**Crystals of space group Pm: search for a crystal with the required longitudinal speed of sound**

The objective was a longitudinal speed of sound of 6.5 km/s, within 0.2 km/s, from one of 14 crystals of space group Pm. Candidates were calculated one after another in UPET with PET-OMat-S. The mean atomic mass of each candidate was already known and is listed below.

| candidate | mean atomic mass (u) |
|---|---|
| HfNb2WSi4 | 83 |
| NiPdPt2Si4 | 83 |
| Ti3NiPd4Si8 | 53 |
| CsBaSb4 | 126 |
| HfTa2WSi4 | 105 |
| Cs3K9In2As6 | 71 |
| ZrTi3Si2Ge2 | 55 |
| Zr3VRuMoSi3 | 67 |
| AlInAg2Se4 | 84 |
| Pt3IrSi4 | 111 |
| Si5GeP2N6 | 26 |
| Al2In2SbAs3 | 79 |
| CoPd3Si3Ge | 67 |
| CoNi2PtSi2Ge2 | 72 |

For crystals of space group Pm, earlier results indicated that the longitudinal speed of sound was mostly lower where the mean atomic mass was higher. The search made use of this.

The search started with Si5GeP2N6, which gave 8.7 km/s. The value was above the target. ZrTi3Si2Ge2 followed, with a higher mean atomic mass of 55 u, and yielded 6.4 km/s. This crystal matched the requirement, and the search ended after two runs.